V2O5 (I4/mmm): adjusting pressure to reach a required volume per atom

At which pressure does the volume per atom of V2O5 (I4/mmm) reach 13.8 Å³, within 0.1 Å³? This is answered by calculations with PBE in SIESTA 5.4.2. For this question, the available settings are 0, 4, 8, 12 and 16 GPa only.

We begin at 0 GPa, which yields 15.5 Å³.
So far the value is too high. It is known that pressure lowers the volume per atom. The search therefore moves to 8 GPa, with the result 14.6 Å³.
A linear estimate gives about 15.1 GPa. The next run uses the nearest available setting, 16 GPa, and yields 13.8 Å³.
The result lies within the tolerance of the target value, and the search stops after three runs.